Finding a crystal with a wanted elastic constant C33 among crystals of space group P422

Using MACE with MACE-MPA-0, the elastic constant C33 is calculated for one candidate at a time, to find which of 9 crystals of space group P422 has a value of 66 GPa, within 10 GPa.

From previous calculations, the formation energy is known for all of the candidates. These values are collected in the table.

| candidate | formation energy (eV/atom) |
|---|---|
| CoNiW8Si2 | -0.097 |
| TiWTe8 | -0.248 |
| HfWTe8 | -0.298 |
| HfWS8 | -0.522 |
| ZrHfGe2O8 | -2.686 |
| Mn2In8NiCu | 0.013 |
| TaNbSe8 | -0.533 |
| HfNbGe2O8 | -2.453 |
| HfWSe8 | -0.479 |

Earlier results for crystals of space group P422 show that those with a higher formation energy mostly have a lower value of the elastic constant C33. This was used to guide the choice of candidates.

The first calculation is for CoNiW8Si2 and gives 444 GPa.

Since the result is above the target, a crystal with a higher formation energy is chosen next. This is Mn2In8NiCu, whose formation energy is 0.013 eV/atom, and it gives 75 GPa.

Since this lies within the tolerance, this crystal is the one being searched for.